Step by step: screening crystals that contain zirconium for their bulk modulus

Using PET-OMat-S in UPET 0.3.1, we calculate the bulk modulus of one candidate at a time, looking among 13 crystals that contain zirconium for one that gives 239.27 GPa within 7.00 GPa. The following table collects the formation energy of each candidate from earlier calculations.

```
candidate    structure  formation energy (eV/atom)
Zr12MnNiTe4      P-62m                      -0.538
Li5Zr2            R-3m                       0.355
YZr2InN4          Cmmm                      -1.187
ZrTaV2Si8         C222                      -0.434
Zr2SiC3             Cm                       0.215
Zr2VC         P6_3/mmc                      -0.223
ZrHfNiP         P2_1/m                      -0.990
Zr2Ti2CN3          R3m                      -1.546
KLiZrN2          P-4m2                      -0.918
ZrCo6NiGe5       P-6m2                      -0.237
Zr3Hf3AlSn          R3                      -0.241
ZrHfNbNiSi4         P1                      -0.555
ZrHf4C2N3         Imm2                      -1.538
```

Earlier results for crystals that contain zirconium show that those with a higher formation energy mostly have a lower bulk modulus. We can use this to guide our choice.

Our first calculation is for Li5Zr2, with a result of 26.87 GPa. To bring the value up toward the target, we try Zr2Ti2CN3, with a lower formation energy of -1.546 eV/atom. The result is 244.87 GPa. This lies within the tolerance, so the search ends with this crystal.